# Screening crystals of space group P312 for a given density

Target: a density of 5.08 g/cm³, within 0.30 g/cm³. Candidates: 12 crystals of space group P312. Method: PBEsol in GPAW, one candidate per run.

Candidates, with their mean atomic mass as already known:

```
candidate,mean atomic mass (u)
SrMnTeO6,40.7
Si3GeO8,23.7
Co2Cu3AuSn6,101.5
TaMnAl10,42.1
TiAl10W,41.8
BaNaVF6,36.1
NbAl10Mo,38.2
Hf3O,137.9
TiTaAl10,41.6
TiNbAl10,34.2
Al10WMo,45.8
Ru6CN2,71.8
```

Previous results on crystals of space group P312 indicate that the density is mostly higher when the mean atomic mass is higher. This trend directs the search. The first candidate is Co2Cu3AuSn6. Its density comes out as 9.22 g/cm³. Above target, so the next candidate is Al10WMo, with a lower mean atomic mass of 45.8 u. It gives 5.00 g/cm³. This crystal is the one sought, and the search stops after two runs.